We searched 9 crystals that contain nitrogen for a bulk modulus of 186 GPa within 6 GPa, running GFN1-xTB in tblite on one candidate at a time. From earlier calculations, the candidates had the following values of volume per atom:

```
candidate          volume per atom (Å³)
TiGa3N4 (Pm-3m)                    10.0
B8P3N5 (Cm)                         8.1
Al4Ga2As5N (P3m1)                  20.6
B4As3N (P-43m)                     11.3
ZrSi4GeN8 (R3m)                     9.7
Si2PbN4 (I-42d)                    12.5
HfSi4PbN8 (P1)                     12.1
AlGa5As5N (Pm)                     21.5
V3CN2 (C2/m)                        8.4
```

We relied on a trend seen earlier for crystals that contain nitrogen, where those with a larger volume per atom mostly had a lower bulk modulus.

1. The search began with ZrSi4GeN8, at 210 GPa.
2. The value exceeded the target, so we moved to a larger volume per atom and took B4As3N (11.3 Å³), which gave 184 GPa.

This crystal was the one sought, which ended the search.